Using Stillinger-Weber in LAMMPS, we calculate the longitudinal speed of sound of 13 crystals that contain sulfur one by one until one reaches 3.363 km/s, within 0.080 km/s.

Each candidate's mean atomic mass is known from the start and appears in the following table.

```
candidate           mean atomic mass (u)
Zn2Cd4TeS5 (P3m1)                   72.4
Hg6TeSe3S2 (Pm)                    136.0
Cd6Se5S (P31m)                      91.8
Hg4TeS3 (I-42m)                    128.3
Zn4HgS5 (R3m)                       62.2
Zn3Cd2Se4S (R3m)                    76.9
ZnHgS2 (P6_3mc)                     82.5
Zn6TeSeS4 (P3m1)                    60.6
Zn5CdSeS5 (P3m1)                    56.5
ZnCd9Hg2S12 (Cm)                    77.6
CdHg3TeSeS2 (Amm2)                 123.1
Hg4Se3S (P-43m)                    133.9
Hg4SeS3 (P3m1)                     122.2
```

To choose among the candidates, we use what earlier results for crystals that contain sulfur show: a higher mean atomic mass mostly comes with a lower longitudinal speed of sound.

The first calculation, for Zn5CdSeS5, gives a longitudinal speed of sound of 5.267 km/s.

That is too high, so the next candidate has a higher mean atomic mass: CdHg3TeSeS2, with 123.1 u. It gives 3.374 km/s.

That is within the tolerance of the target, and this crystal is the one we wanted.